For SnS2 (CdI2 type), the aim is to locate the uniaxial strain along z at which the band gap equals 1.42 eV within 0.02 eV. The runs below were done with PBE+D3(BJ) in the unnamed code. Calculations for this entry are available only at -4.68, 0, +1.34 and +3.14 %.

The opening run is made at 0 % and comes out at 1.27 eV.

The value is too low so far, and with a single data point the direction is not yet known. The second run, at −4.68 %, comes out at 0.95 eV.

A straight line through the last two runs reaches the target at about +2.2 %. The nearest available setting is +1.34 %, which gives 1.34 eV.

By a linear estimate from the last two runs, the target should lie near +2.6 %. Using the closest available setting, +3.14 %, gives 1.42 eV.

The result lies within the allowed deviation from the target, so the search ends after four runs.